Using VASP 6.6.1 with PBEsol, we search for the share of Te replaced by Se that gives Li3TlTe3 (Pm-3m) a mean nearest-neighbour distance of 2.84 Å, accepting any result within 0.01 Å of this value. Only the settings 0, 33.3, 66.7 and 100 % are admissible in the runs, which means that the search proceeds over these values alone.

Starting at 66.7 %, we obtain 2.79 Å. The result lies below the target. One run alone does not reveal the direction in which to move, so we try 0 % next and obtain 2.96 Å. From a straight line through the last two points, the target should lie at about 47 %. The closest setting that can be used is 33.3 %, which yields 2.84 Å. The result therefore agrees with the target of 2.84 Å within the tolerance, and no further runs are needed.